Among 11 films that contain aluminium, we seek one with a work function of 4.65 eV (within 0.04 eV). Candidates are calculated singly, with PBE in VASP, until one meets this.

The table below lists the mean nearest-neighbour distance of each candidate, taken from earlier calculations.

| candidate | crystal structure | film | mean nearest-neighbour distance (Å) |
|---|---|---|---|
| BeAl2Ni3(010) | Cmmm | 18.0 Å | 2.36 |
| MgAl(10-10) | R-3m | 3.5 Å | 2.86 |
| Ti2Al(11-20) | – | 9 Å, Al at the surface | 2.79 |
| TiAl4(001) | Immm | 21.1 Å | 2.78 |
| AlFe(110) | CsCl type | 6.1 Å | 2.48 |
| Al5Mo(10-10) | P6_322 | 12.8 Å | 2.70 |
| AlNi2Sn(001) | – | 10 Å, Sn at the surface | 2.49 |
| Sc4Zr2Al3(11-20) | – | 7 Å, Zr at the surface | 2.90 |
| AlCu(10-10) | R-3m | 4.0 Å | 2.51 |
| YAlSi(110) | Cmcm | 3.7 Å | 2.67 |
| Al2Cd(100) | I4/mmm | 9.1 Å | 2.81 |

The choice is guided by earlier results for films that contain aluminium, in which those with a larger mean nearest-neighbour distance mostly have a smaller work function.

Starting with MgAl(10-10), we obtain a work function of 3.76 eV. The result is below the target. We therefore move to a smaller mean nearest-neighbour distance and take AlCu(10-10) (2.51 Å), which gives 4.44 eV. From the last two results, a straight line suggests a mean nearest-neighbour distance of about 2.40 Å. The remaining candidate closest to this is BeAl2Ni3(010) (2.36 Å), giving 4.63 eV. Since this agrees with 4.65 eV, the crystal sought has been found, after three runs.